The task is to find, among 12 crystals that contain phosphorus, one with a Debye temperature of 1063.18 K, to within 20.00 K. Each candidate is calculated separately with LDA in SIESTA. Values of the mean nearest-neighbour distance for all candidates, known from earlier calculations, are given here.

| candidate | mean nearest-neighbour distance (Å) |
|---|---|
| Ir2P (antifluorite) | 2.3875 |
| Ba2TaPO6 (P4/mmm) | 2.1354 |
| ZrCoP (half-Heusler) | 2.4291 |
| RuP2 (Pnnm) | 2.2654 |
| BP (wurtzite) | 1.9516 |
| Zn2PBr (P3m1) | 2.3408 |
| MgZnPI (P3m1) | 2.4145 |
| In3CuP2Te2 (P-4m2) | 2.5399 |
| NaCaP (P-62m) | 2.8483 |
| In4SbP3 (P-43m) | 2.5823 |
| GaBP2 (P-4m2) | 2.0982 |
| Ga4SbP3 (Amm2) | 2.3803 |

Earlier data on crystals that contain phosphorus show a tendency that helps here. Those with a larger mean nearest-neighbour distance mostly have a lower Debye temperature, and the next candidate is chosen accordingly.

The search starts with In3CuP2Te2, which gives 240.43 K. Because this is too low, we try GaBP2, which has a smaller mean nearest-neighbour distance (2.0982 Å), and obtain 629.78 K. The value is too low. A smaller mean nearest-neighbour distance should help, so BP (1.9516 Å) is next. Its result is 1063.10 K. The search ends with this crystal, after three runs.